Pressure required for a given Grüneisen parameter in CsBr (CsCl type)

At what pressure does the Grüneisen parameter of CsBr (CsCl type) come to 1.708, within 0.030? Calculations with PBEsol in VASP answer this. Values exist only at 0, 2, 4 and 8 GPa, with no intermediate settings.

Initially, at 2 GPa, the value is 1.878.

As the value is too high and the trend unknown, a second run at 0 GPa yields 2.220.

The last step went the wrong way, so 4 GPa, on the other side, is next, giving 1.726.

The target of 1.708 is thus met within the tolerance.